## Setting the minimum direct gap of HgPI2N (Amm2) by pressure

The goal is the pressure at which HgPI2N (Amm2) has a minimum direct gap of 1.65 eV, to within 0.03 eV. Each run uses HSE06@PBE in GPAW. The geometries come from an earlier relaxation with rev-vdW-DF2. The available settings are 0, 1, 2, 3 and 4 GPa. No others can be computed.

The first run, at 0 GPa, gives 2.10 eV. The value from the first run is too high. That run used an extreme setting, so every remaining setting lies on one side. We try 2 GPa next and get 1.82 eV. The linear estimate from the last two runs is about 3.2 GPa. We take 3 GPa, the nearest available, and obtain 1.66 eV. This is within the tolerance. The search ends.